Target: a mean nearest-neighbour distance of 2.0685 Å for TiVCrN3 (P3m1), within 0.0002 Å. Variable: biaxial strain in the (10-10) plane. Method: PBE in VASP. Runs are available only at -1.6, -0.8, 0, +0.8 and +1.6 %.

Run 1 at 0 % yields 2.0678 Å. The last result was too low. Given that stretching a crystal usually moves its atoms apart, +0.8 % is chosen next. It yields 2.0680 Å.

The step was in the right direction but too small. At +1.6 %, further along, the result is 2.0685 Å. The result lies within tolerance. Total: three runs.